Calculations with r2SCAN in the unnamed code are used to search 11 films that contain zinc for a density of states near the Fermi level of 0.914 states/eV per atom, within 0.030 states/eV per atom. One candidate is calculated at a time. The following table summarises the mean nearest-neighbour distance of the candidates, taken from earlier calculations.

```
candidate            crystal structure                     film  mean nearest-neighbour distance (Å)
Th4ZnAg(101)                         –   9 Å, Zn at the surface                                3.048
ZnCu(11-20)                       R-3m                    5.3 Å                                2.463
ZnAuPd2(101)                         –   9 Å, Au at the surface                                2.580
Ca5Zn4Co6Si10(100)                   –  10 Å, Zn at the surface                                2.431
Y2ZnPt(110)                     P4/mmm                   10.1 Å                                2.907
Ti2ZnSn(110)                      Pmmm                    4.7 Å                                2.731
Zn2Al7(10-10)                    P-31m                    4.2 Å                                2.779
Sr5Zn2Al3Ge5(11-20)                  –  11 Å, Zn at the surface                                2.701
Zn2Al21Ag5(11-20)                    –  10 Å, Zn at the surface                                2.721
Zn2AuPd(110)                   Heusler                    6.6 Å                                2.634
Zr6ZnSb2(10-10)                  P-62m                   13.2 Å                                2.845
```

For films that contain zinc, earlier results indicate that the density of states near the Fermi level is mostly higher where the mean nearest-neighbour distance is larger. This trend is used to select the next candidate.

Starting with Th4ZnAg(101), the calculation yields a density of states near the Fermi level of 1.288 states/eV per atom.

The result lies above the target, so Zr6ZnSb2(10-10) is taken next because of its smaller mean nearest-neighbour distance of 2.845 Å. It gives 0.931 states/eV per atom.

This crystal meets the target of 0.914 states/eV per atom within the tolerance and is the one sought.